## Ta3NbN4O4 (Cm): adjusting the share of N replaced by C to reach a set lattice parameter b

Suppose we need Ta3NbN4O4 (Cm) with a lattice parameter b of 3.8609 Å, within 0.0004 Å. Which share of N replaced by C achieves this? Calculations with r2SCAN in the unnamed code will tell. Calculations are available only at the following settings: 0, 8.33, 12.5 and 25 %.

To start, we try 25 %, which gives 3.8684 Å. Here the first result is too high, and it came from an extreme setting. That leaves settings on one side only. Taking 8.33 % next, we obtain 3.8598 Å.

The results at 8.33 % and 25 % bracket the target. At 12.5 %, in between, we obtain 3.8607 Å. That value lies close enough to the target of 3.8609 Å, and the search stops after three runs.

For reference, all runs from this exercise are collected here in the order they were carried out.

| share replaced (%) | b (Å) |
|---|---|
| 25 | 3.8684 |
| 8.33 | 3.8598 |
| 12.5 | 3.8607 |